Crystals that contain tin: selection by Debye temperature

Among 12 crystals that contain tin, one is sought whose Debye temperature lies within 20.0 K of 596.2 K. The Debye temperature is obtained candidate by candidate from MACE-MPA-0+D3(BJ) calculations in MACE 0.3.16.

The following table gives, for each candidate, the volume per atom as found in earlier calculations.

| candidate | structure | volume per atom (Å³) |
|---|---|---|
| Li8SnO6 | P6_3cm | 9.944 |
| Hg2GeSnP4 | I-4 | 23.578 |
| Ge2SnN4 | P2_1/m | 13.848 |
| Mg2SiSnO6 | R3 | 10.107 |
| Mg4SiSnO8 | F-43m | 10.573 |
| CdGe2SnO7 | C2 | 13.134 |
| Si2GeSnO8 | Pmmm | 9.477 |
| BaSrZrSnO6 | P4mm | 14.426 |
| Sr6SnPbO2 | P4/mmm | 26.704 |
| Hf3SnO8 | P-43m | 11.092 |
| Sr2SnPbO6 | Fm-3m | 14.574 |
| ZrSnS4 | Imma | 23.006 |

The choice is guided by earlier results for crystals that contain tin, in which a larger volume per atom is mostly accompanied by a lower Debye temperature.

The first calculation, for Sr2SnPbO6, yields 428.9 K. With the result below the target, Si2GeSnO8 follows, having a volume per atom of 9.477 Å³, which is smaller. Its result is 781.5 K. The straight line through the two most recent results meets the target at a volume per atom of about 12.156 Å³. Nearest of the rest is CdGe2SnO7, at 13.134 Å³, with a result of 388.8 K. A straight line through the last two results puts the target at a volume per atom of about 11.203 Å³. Of the candidates left, Hf3SnO8 comes nearest (11.092 Å³), and it gives 328.6 K. With Hf3SnO8, the search moves away from the target despite the rule of thumb, indicating that more than the volume per atom matters. With the result below the target, Li8SnO6 follows, having a volume per atom of 9.944 Å³, which is smaller. Its result is 595.5 K. As the value meets the target of 596.2 K within the tolerance, the search ends with this crystal.